### Control of the in-plane stress of Al4As3P (R3m) by biaxial strain in the (0001) plane

The target is an in-plane stress of 2.01 GPa ± 0.40 GPa for Al4As3P (R3m). The required biaxial strain in the (0001) plane is found from GFN1-xTB runs in tblite. Calculations are available only at -3, -1.5, +1.5 and +3 %.

The run at -1.5 % returns -2.18 GPa. The current value is too low, and more stretching needs more tensile stress. The search therefore moves to +3 %, with 3.63 GPa. Linear estimation puts the target at about +1.7 %. The nearest setting available is +1.5 %, giving 1.95 GPa. With this result within tolerance, the search for 2.01 GPa ends.